### Search for the biaxial strain in the (10-10) plane that gives AlGaSbAs (R3m) the wanted strain normal to the plane

For AlGaSbAs (R3m), the biaxial strain in the (10-10) plane was sought at which the calculated strain normal to the plane equals -1.03 % within 0.10 %. All runs used PBE in CP2K. Only the settings -2, -1, +1 and +2 % were accessible in the calculations.

A value of 0.58 % is obtained in the first run, at -1 %. Given that a crystal that is stretched in a plane usually gets thinner across it, and that the value so far is too high, the next setting is +1 %. It gives -0.55 %.

Next, +2 % is chosen as the available setting nearest to +1.8 %, where a straight line through the last two results meets the target. It gives -1.08 %. Since this is within the tolerance, no further runs are needed, and the search is complete after three runs.